One at a time, 10 crystals that contain germanium are calculated with SevenNet-0 in SevenNet until one reaches a density of 9.04 g/cm³, within 0.20 g/cm³.

The mean atomic mass is already known for every candidate:

```
candidate    structure  mean atomic mass (u)
SiGe              R-3m                  50.4
Si3Ge2            C2/m                  45.9
Zr2SiGeO8         Pmmm                  34.3
Hf2GeSnO8         P2/m                  56.4
VWSi2Ge2        P4/mmm                  72.7
MnNi2Pd3Ge3       Amm2                  78.8
Zn3GeO4            R3m                  41.6
GePb3S4         P4/mmm                 102.8
HfSi5Ge2C4        P3m1                  42.7
Ge3SnPb3C           Cm                 121.3
```

For crystals that contain germanium, earlier results show mean atomic mass and density mostly rising together. A higher mean atomic mass therefore points to a higher density.

First calculated is VWSi2Ge2: 8.57 g/cm³.

Since the result lies below the target, MnNi2Pd3Ge3 comes next, with a higher mean atomic mass of 78.8 u. Its value is 9.15 g/cm³.

This crystal fits the target, and no further candidates are needed.